Screening crystals of space group P3m1 by Young's modulus

The task: among 15 crystals of space group P3m1, find one with a Young's modulus of 48 GPa, within 7 GPa. Each candidate takes a PET-OMat-S calculation in UPET, run one after another.

Earlier calculations give the volume per atom of each candidate:

```
candidate    volume per atom (Å³)
Al2GaSbAs2                  25.81
GaNiCu                      12.65
CoNiPt                      12.76
MgGeN2                      12.34
Al3Ga2InSb6                 31.20
Co5Ni2Cu                    10.92
ZnGeN2                      11.96
NiPt2Rh                     14.30
Hg8SeS7                     27.45
TiNbN                       13.17
AlInB2N4                     9.42
AlGaInAs3                   25.60
Zn3SeS2                     21.31
AlCuIr                      13.86
VMoAs2                      15.82
```

In earlier results for crystals of space group P3m1, the Young's modulus mostly falls as the volume per atom rises, so a larger volume per atom points to a lower Young's modulus. This guides our choice.

The calculation for AlInB2N4, the first candidate, gives 137 GPa. That is too high, so the next crystal should have a larger volume per atom: Zn3SeS2, with 21.31 Å³. It gives 81 GPa. From the last two results, a linear estimate gives a volume per atom of about 28.32 Å³. We take Hg8SeS7, the nearest remaining crystal at 27.45 Å³, and get 44 GPa. So this is the crystal we wanted, found after three runs.